Selection of crystals of space group Imm2 that contain sulfur by formation energy

The question considered here is which of 15 crystals of space group Imm2 that contain sulfur has a formation energy of -1.2538 eV/atom, within 0.0400 eV/atom. The formation energy is calculated for one candidate at a time with PBEsol in VASP.

Each candidate is listed below with its mean atomic mass, a quantity already known:

| candidate | mean atomic mass (u) |
|---|---|
| Be4PbSe4S | 59.1 |
| Be2HgSeS2 | 60.3 |
| Ga2SeS2 | 56.5 |
| Ti2Cr2CuAgS8 | 44.8 |
| Cd5TeSeS3 | 86.5 |
| AlGaTeS2 | 57.7 |
| Zn2SnSeS2 | 65.4 |
| Zn5SeS4 | 53.4 |
| GaSbTe2S | 95.7 |
| Zn2CdSe2S | 72.2 |
| Sr2RuS2O2 | 53.2 |
| Zn5TeSe3S | 72.3 |
| Cd4HgTe4S | 119.3 |
| ReSnTe2S2 | 104.0 |
| NaLi5S3 | 17.1 |

Among crystals of space group Imm2 that contain sulfur, a higher mean atomic mass has generally gone together with a higher formation energy in earlier results, and the search makes use of this. For ReSnTe2S2, the first candidate, the calculation yields -0.2468 eV/atom. Since the value is too high, Ti2Cr2CuAgS8 is calculated next, its mean atomic mass (44.8 u) being lower. The result is -0.8969 eV/atom. The value lies above the target. The search therefore turns to NaLi5S3, whose mean atomic mass of 17.1 u is lower, and obtains -1.2760 eV/atom. The search thus ends with this crystal, whose value matches the target of -1.2538 eV/atom within the tolerance.